Search for the pressure that gives CoPt (WC type) a target mean nearest-neighbour distance

At which pressure does CoPt (WC type) have a mean nearest-neighbour distance of 2.5903 Å? A deviation of up to 0.0010 Å is accepted. The search uses PBEsol calculations run in VASP. Calculations can be performed at 0, 2, 4, 6 and 8 GPa and at no other setting.

The search starts at 0 GPa. The result is 2.6094 Å. Status: the value is too high. Known relation: pressure usually brings the atoms closer together. Next setting: 4 GPa. Result: 2.5961 Å. A straight line through the last two runs reaches the target at about 5.7 GPa. The nearest available setting is 6 GPa. It gives 2.5898 Å. The target of 2.5903 Å is met within the tolerance. The search stops here.